Here I determine the pressure at which Co3NiSi8 (Cmmm) reaches a lattice parameter a of 7.409 Å, within 0.010 Å, by calculation with PET-MAD-S 1.6 in UPET 0.3.1. Only the following settings can be computed: 0, 4, 8 and 16 GPa.

I start at 0 GPa, which gives 7.523 Å. With the value too high, I use the fact that pressure usually shortens the lattice parameters and pick 4 GPa next. This gives 7.465 Å. From the last two points, a straight line gives roughly 7.9 GPa. The closest setting I can use is 8 GPa, and it gives 7.413 Å. Answer: 8 GPa. The value there, 7.413 Å, meets the target after three runs.